**Searching crystals that contain zinc for a target transverse speed of sound**

The aim is to find, among 9 crystals that contain zinc, one with a transverse speed of sound of 1.37 km/s (tolerance 0.06 km/s). Candidates are calculated one by one using PET-OMat-S in UPET. Values of mean nearest-neighbour distance from earlier calculations are listed for every candidate below.

```
candidate      structure  mean nearest-neighbour distance (Å)
ZnAsS               Pnma                                2.384
TiZn2        cubic Laves                                2.670
Mg3Zn3In4N8           C2                                2.063
Zn4Al5Au              Cm                                2.620
ZnCo6P4            P-6m2                                2.267
HfZn2Ge           P4/mmm                                2.798
Cs5KZnSe4             Cc                                3.102
Ti3Zn               Pmm2                                2.793
Zn5CdSeS5           P3m1                                2.382
```

Earlier work on crystals that contain zinc suggests that their mean nearest-neighbour distances and transverse speeds of sound mostly move in opposite directions, a larger mean nearest-neighbour distance going with a lower transverse speed of sound. That guided the selection here.

A first calculation for Ti3Zn returns 2.06 km/s. The value is above the target, so Cs5KZnSe4 is chosen for its larger mean nearest-neighbour distance of 3.102 Å. Its result is 1.35 km/s. The result lies within the tolerance, which makes this the crystal being looked for.